### Selecting among crystals of space group P-6m2 by Young's modulus

The task is to find a crystal with a Young's modulus of 98.1 GPa, within 20.0 GPa, among 12 crystals of space group P-6m2. Each candidate is calculated separately with PET-OMAD-S in UPET. The mean nearest-neighbour distance of each candidate has been calculated before. The table that follows reports these results.

| candidate | mean nearest-neighbour distance (Å) |
|---|---|
| Al2CuPt | 2.582 |
| Os7Re | 2.672 |
| Ta2V2CN3 | 2.096 |
| NbW2CN2 | 2.184 |
| InCuAg2 | 2.736 |
| Sc2Cd2P2C | 2.384 |
| Sc5GaN6 | 2.110 |
| CaMg14Ta | 3.055 |
| Cu6RhIr | 2.552 |
| LaRu3SiSb | 2.623 |
| TaNb4C5 | 2.252 |
| Li5Hg | 2.943 |

Among crystals of space group P-6m2, a larger mean nearest-neighbour distance has in earlier results mostly gone together with a lower Young's modulus. The search draws on this tendency.

Starting with TaNb4C5, we obtain 300.5 GPa. Since the value is too high, the next candidate should have a larger mean nearest-neighbour distance. For Al2CuPt (2.582 Å), the result is 126.2 GPa. A linear estimate gives a mean nearest-neighbour distance of about 2.635 Å for the target. Of the candidates left, LaRu3SiSb lies closest, at 2.623 Å. It gives 178.9 GPa. The result for LaRu3SiSb moved away from the target, against the rule of thumb. The mean nearest-neighbour distance is evidently not all that counts. The search continues. The next candidate, InCuAg2, has a larger mean nearest-neighbour distance of 2.736 Å, since the last result was too high. It gives 86.5 GPa. This value is close enough to the target of 98.1 GPa. The search among the crystals ends here.